Which of 15 crystals of space group R3m has a bulk modulus of 84.1 GPa, within 4.0 GPa? The bulk modulus is calculated with SevenNet-0 in SevenNet 0.13.0, one candidate at a time.

The following values of volume per atom for the candidates come from earlier calculations.

| candidate | volume per atom (Å³) |
|---|---|
| CdPbTeSe | 29.1 |
| Al2Cd3O6 | 13.0 |
| SiGe9 | 23.3 |
| AlGa2InSb4 | 31.7 |
| LiMg2Cd3O8 | 13.2 |
| Fe2Co2Ni | 11.2 |
| ScZnInO4 | 13.1 |
| Zn5Te4Se | 28.4 |
| Si6GeC7 | 10.7 |
| LiScTe2 | 34.1 |
| PrYO2F2 | 14.6 |
| Sc2Al2GeC2 | 16.3 |
| Al2In3As4P | 26.3 |
| ZnGeAs2 | 23.7 |
| AlB4Sb4N | 16.9 |

Earlier results for crystals of space group R3m link volume per atom and bulk modulus: where the volume per atom is larger, the bulk modulus is mostly lower. This rule guides the search.

First up is ScZnInO4, with a result of 146.5 GPa. The result is too high. Next is SiGe9, whose volume per atom is larger at 23.3 Å³, and it gives 49.2 GPa. A straight line through the last two results puts the target at a volume per atom of about 19.6 Å³. Of those left, AlB4Sb4N comes nearest (16.9 Å³), and it gives 85.8 GPa. This crystal meets the target within the tolerance, which ends the search.